Among 12 crystals of space group Pmm2, a crystal is sought whose minimum direct gap lies within 0.10 eV of 2.76 eV. The minimum direct gap is obtained candidate by candidate from LAK calculations in VASP. Prior to these calculations, the crystal structures had been relaxed with rev-vdW-DF2.

The mean atomic mass of each candidate is already known and is listed in the following table.

| candidate | mean atomic mass (u) |
|---|---|
| Sr2TaBiO6 | 66.12 |
| LaTaPb2O6 | 83.03 |
| W3MoSe8 | 106.60 |
| InB3N4 | 25.41 |
| NbReW2Se8 | 106.55 |
| NbReW2S8 | 75.27 |
| NbReW2Te8 | 138.97 |
| Al3B5N8 | 15.44 |
| TaSn2BiO6 | 72.33 |
| AlBN2 | 16.45 |
| Ba2TaBiO6 | 76.06 |
| TaPb2BiO6 | 90.03 |

Within crystals of space group Pmm2, earlier results suggest that the minimum direct gap is mostly smaller where the mean atomic mass is higher. The candidates are chosen with this in mind.

The first candidate is TaPb2BiO6, whose minimum direct gap comes out as 1.99 eV. The result lies below the target. Accordingly, Sr2TaBiO6 was selected, whose mean atomic mass of 66.12 u is lower. Its calculation yielded 2.69 eV. This crystal is therefore the one sought, and the search is concluded after two runs.